From 11 crystals of space group Pmm2 that contain oxygen, a crystal is to be identified whose maximum zone-centre phonon frequency without LO shift is 883 cm⁻¹, within 10 cm⁻¹. The maximum zone-centre phonon frequency without LO shift is obtained one candidate at a time from CHGNet 0.3.0 calculations in the chgnet package. Earlier calculations give the following values of volume per atom for the candidates.

\begin{tabular}{lr}
\hline
candidate & volume per atom (Å³) \\
\hline
MoTe3O12 & 14.23 \\
Hf11VO24 & 11.29 \\
W3MoO12 & 14.48 \\
HfNb3O8 & 11.19 \\
Li2TiTeO6 & 12.00 \\
WSnO5 & 13.19 \\
Zr2HfMoO8 & 11.43 \\
Zr2HfSiO8 & 11.12 \\
HfV3O8 & 12.66 \\
Li2TiWO6 & 12.11 \\
Zr2HfNbO8 & 11.46 \\
\hline
\end{tabular}

The choice is guided by earlier results for crystals of space group Pmm2 that contain oxygen: where the volume per atom is larger, the maximum zone-centre phonon frequency without LO shift is mostly higher as well.

Starting with Li2TiTeO6, the calculated maximum zone-centre phonon frequency without LO shift is 756 cm⁻¹. As the value falls short of the target, the next candidate should have a larger volume per atom. This is HfV3O8, at 12.66 Å³, which gives 628 cm⁻¹. Against the rule of thumb, the result for HfV3O8 lies further from the target. Evidently the volume per atom does not account for everything, and the search goes on. Since the value is too low, a candidate with a larger volume per atom is chosen, namely W3MoO12 (14.48 Å³). The calculation gives 1023 cm⁻¹. A straight line through the last two results puts the target at a volume per atom of about 13.83 Å³. Of the crystals left, MoTe3O12 comes nearest, with 14.23 Å³. It gives 879 cm⁻¹. The result matches the target of 883 cm⁻¹ within the tolerance, so this crystal is the one looked for, found after four runs.